To find which of 11 crystals of space group Cm that contain nitrogen has a mean nearest-neighbour distance of 2.243 Å within 0.010 Å, I calculated the candidates one by one with SevenNet-l3i5 in SevenNet. Each candidate's mean atomic mass is known in advance, as shown in the table below.

| candidate | mean atomic mass (u) |
|---|---|
| Ga6PN5 | 43.3 |
| GaIn5N6 | 60.7 |
| ZrHfN2 | 74.4 |
| ScIn3N4 | 55.7 |
| Al3Ga5N8 | 33.9 |
| Al6PN5 | 21.9 |
| AlGa4InN6 | 42.1 |
| B6PN5 | 13.8 |
| In5As4N | 88.8 |
| Ti3CrCN3 | 31.2 |
| AlGa5P3N3 | 42.5 |

In earlier results for crystals of space group Cm that contain nitrogen, the ones whose mean atomic mass is higher mostly have a mean nearest-neighbour distance that is larger. This trend, which I apply only within crystals of space group Cm that contain nitrogen, guided the choice. The mean nearest-neighbour distance of Al6PN5, the first candidate, is 1.938 Å. Because this is too low, I picked ScIn3N4 next, with a higher mean atomic mass (55.7 u). The calculation yields 2.151 Å. Linearly, the last two results suggest a mean atomic mass of roughly 70.3 u. The nearest remaining candidate, ZrHfN2 (74.4 u), gives 2.247 Å. This crystal is therefore the one I was looking for.